Which pressure brings the lattice parameter c of Zr2Mo3Sn2C3 (P3m1) to 17.80 Å, within 0.02 Å? PET-OMAD-S calculations in UPET 0.3.1 give the answer. The only available settings are 0, 3, 6 and 12 GPa.

Starting at 0 GPa gives 18.21 Å. The current result is too high. This points to 3 GPa, because pressure usually shortens the lattice parameters, and the run at 3 GPa gives 18.09 Å. From the last two runs, a straight line points to about 10.2 GPa. Running at the nearest setting, 12 GPa, gives 17.79 Å. With this result inside the tolerance, the search is complete.

For reference, here are all runs described above, in the order they were made:

| pressure (GPa) | c (Å) |
|---|---|
| 0 | 18.21 |
| 3 | 18.09 |
| 12 | 17.79 |